**A Fermi velocity to order: picking from crystals that contain iridium**

To find which of 12 crystals that contain iridium reaches a Fermi velocity of 4.72 ×10⁵ m/s, to within 0.10 ×10⁵ m/s, the candidates go through PBEsol calculations in VASP 6.6.1 one at a time. Earlier calculations supply one number per candidate, the volume per atom:

```
candidate	volume per atom (Å³)
Al3Ir (P-6m2)	15.164
IrW (P4/mmm)	14.752
IrMo (P-3m1)	14.756
CuPtIr (P3m1)	13.647
NbAl2Ir (P4/mmm)	15.040
TaIrRuGe (P4mm)	14.610
VIr3 (Cu3Au type)	13.678
AlCuIr2 (P4/mmm)	13.038
AlCoIrW (P4mm)	13.046
NiIrRuGe (P4mm)	12.975
IrTe2 (CdI2 type)	23.836
Al2RhIr (P4/mmm)	13.260
```

Earlier results for crystals that contain iridium show that those with a larger volume per atom mostly have a higher Fermi velocity. This guides the choice of the next candidate.

Calculated first, AlCuIr2 yields a Fermi velocity of 3.06 ×10⁵ m/s. The value is below the target, so the next choice is Al3Ir, with a larger volume per atom of 15.164 Å³, and it gives 5.94 ×10⁵ m/s. A straight-line estimate from the last two runs calls for a volume per atom of around 14.263 Å³. Next comes TaIrRuGe, the nearest remaining candidate at 14.610 Å³, which gives 5.73 ×10⁵ m/s. Since the result is too high, the search turns to AlCoIrW, whose volume per atom is smaller at 13.046 Å³. Its result is 4.49 ×10⁵ m/s. A straight line through the last two results puts the target at a volume per atom of about 13.336 Å³. Of the crystals left, Al2RhIr comes nearest, at 13.260 Å³, and gives 4.51 ×10⁵ m/s. Since the result is too low, the search turns to VIr3, whose volume per atom is larger at 13.678 Å³. Its result is 4.67 ×10⁵ m/s. That matches the target of 4.72 ×10⁵ m/s within the tolerance, so the search ends with this crystal.